Crystals of four elements: locating a target minimum direct gap

Given 13 crystals of four elements, we look for one whose minimum direct gap equals 3.19 eV within 0.10 eV, calculating candidates one by one with LDA in GPAW 26.7.0. Structural relaxation was carried out separately, with PBEsol, prior to these calculations.

The table lists the known mean atomic mass of every candidate.

| candidate | mean atomic mass (u) |
|---|---|
| NaLaTi2O6 (Amm2) | 35 |
| Mg3Zn2SnO6 (Cm) | 35 |
| LaYSc2O6 (I-42m) | 41 |
| GaInHgSe4 (Aem2) | 100 |
| ZrNbNO3 (P2_1) | 41 |
| Ag5PS4Cl2 (Amm2) | 64 |
| ZrTiPb2O6 (I4/m) | 65 |
| Al2GaSb2As (Cm) | 74 |
| ZnPb3Se2S2 (P3m1) | 114 |
| ZrSiGe2O8 (P3m1) | 33 |
| AlAgTeS (I2_12_12_1) | 74 |
| Ba2SrTi3O9 (Cm) | 43 |
| LaNbPb2O6 (Amm2) | 74 |

In earlier results for crystals of four elements, crystals with a higher mean atomic mass mostly have a smaller minimum direct gap. This rule, which applies to crystals of four elements, directs the search.

For Mg3Zn2SnO6, the first candidate, the calculation gives 1.67 eV. The result falls short of the target. We therefore choose ZrSiGe2O8, whose mean atomic mass is lower (33 u), and obtain 3.12 eV. The search therefore ends with this crystal.